At which biaxial strain in the (001) plane does the density of W2MoO9 (Cmmm) reach 5.383 g/cm³, within 0.010 g/cm³? Calculations with MACE-MPA-0 in MACE are used to answer this question. Calculations are available only at the following settings: 0, +1, +2 and +3 %.

An initial run is made at +2 %, and it gives 5.181 g/cm³.

It is well established that stretching a crystal usually lowers its density. As the current result was too low, the setting 0 % was the sensible next choice, and it returned 5.378 g/cm³.

This satisfies the requirement. The setting 0 % gives 5.378 g/cm³, close enough to 5.383 g/cm³, after two runs.